## A survey of crystals of space group Pmm2 that contain oxygen for a target band gap

There are 11 crystals of space group Pmm2 that contain oxygen to choose from, and the aim is a band gap of 2.650 eV, within 0.100 eV. Each candidate's band gap is computed separately at the PBEsol level in VASP. For each candidate the formation energy has been computed before, and the results are set out here.

```
candidate   formation energy (eV/atom)
VGaPb2O6                       −1.8275
W3MoO12                        −2.1551
ScTaSn2O6                      −2.4007
KHf2BiO6                       −2.7900
Mg2ZrTiO6                      −2.8482
K2Sc2TeSO2                     −1.8845
NaYZr2O6                       −3.1972
Zr3SiO8                        −3.1564
AuSn2AsO6                      −1.0274
ZrTi2Pb3O9                     −2.4589
Sr2NbBiO6                      −2.4558
```

In earlier results for crystals of space group Pmm2 that contain oxygen, the formation energies and band gaps have mostly moved in opposite directions, a higher formation energy usually meaning a smaller band gap. The selection follows this pattern.

First in line is Sr2NbBiO6, with a calculated band gap of 1.366 eV.

To raise the result, a candidate with a lower formation energy is needed, and NaYZr2O6 (−3.1972 eV/atom) is calculated next, giving 3.465 eV.

On a linear estimate from the last two results, the target corresponds to a formation energy of roughly −2.9093 eV/atom. The closest remaining candidate is Mg2ZrTiO6, at −2.8482 eV/atom, which yields 2.585 eV.

The result agrees with the target of 2.650 eV to within the tolerance, so this crystal is the one required.